Search across 11 crystals of space group I-4m2. Target band gap: 1.701 eV ± 0.100 eV. Each candidate is run with PW91 in GPAW 26.7.0. Geometry came from a prior PBEsol relaxation. Available beforehand: mean atomic mass for every candidate.

| candidate | mean atomic mass (u) |
|---|---|
| AlGa2As3 | 65.20 |
| MgZn2S3 | 41.87 |
| GeBi2Te2S2 | 115.70 |
| AlGa2P3 | 43.23 |
| ZrTiO4 | 33.85 |
| AlGa2Bi3 | 132.23 |
| AlGa2Sb3 | 88.62 |
| Y2AsPSe8 | 76.29 |
| Y2AsPO8 | 34.31 |
| Sc2GeTe2S2 | 68.84 |
| MgZn2Se3 | 65.33 |

Guide for the selection: in earlier results for crystals of space group I-4m2, mean atomic masses and band gaps mostly move in opposite directions. First candidate: AlGa2Bi3. Band gap: 0.000 eV. Result too low. Next candidate AlGa2Sb3, mean atomic mass 88.62 u, lower than before. Result 0.417 eV. This lies below the target. A crystal with a lower mean atomic mass is tried next: AlGa2As3, at 65.20 u. The result is 0.906 eV. The result is below target, so AlGa2P3, with a lower mean atomic mass of 43.23 u, is next. It gives 1.628 eV. That matches the target of 1.701 eV, so this crystal is the answer. Search closed after four runs.